The question is which strain along [001] under uniaxial stress gives AlCu (P-1) a volume per atom of 14.25 Å³, allowing a deviation of 0.01 Å³. I answer it with SIESTA, at the PBE level. For this question I am restricted to runs at -2, -1, 0, +1 and +2 %.

The run at 0 % comes first and gives 14.10 Å³. So far the result is too low. It is known that stretching a crystal usually gives it more volume. This points me to +2 %, and that run gives 14.24 Å³. The result falls inside the tolerance, and I stop the search at this point.